Here is how I searched 10 sheets that contain sulfur for an ionisation energy of 7.31 eV, to within 0.05 eV. Each candidate was calculated separately with HSE06@PBE in GPAW 26.7.0. The atomic positions and cells were taken from a prior PBE+D3(BJ) relaxation. Here is the band gap for each candidate, taken from earlier calculations:

| candidate | form | band gap (eV) |
|---|---|---|
| GaInSeS | turned 180°, Se over a hollow | 1.85 |
| Zr2HfS6 | 2 layers | 1.98 |
| PtSnS4 | 3 layers | 1.86 |
| Hf4Se5S3 | single layer | 1.47 |
| SnS2 | parallel, S over S | 2.28 |
| W2MoS6 | single layer | 2.44 |
| ZrHf2Se3S3 | 2 layers | 1.42 |
| Sb2SeSI2 | 2 layers | 2.12 |
| Hf3Se5S | 2 layers | 1.27 |
| Pd3P2S8 | single layer | 2.97 |

From what we already know about sheets that contain sulfur, a higher ionisation energy usually comes with a larger band gap. That guided the next pick. First up was Sb2SeSI2, at 6.49 eV. As the last result was too low, the search moved to a larger band gap and took Pd3P2S8 (2.97 eV), giving 7.35 eV. That makes this the crystal I was after, matching 7.31 eV closely enough.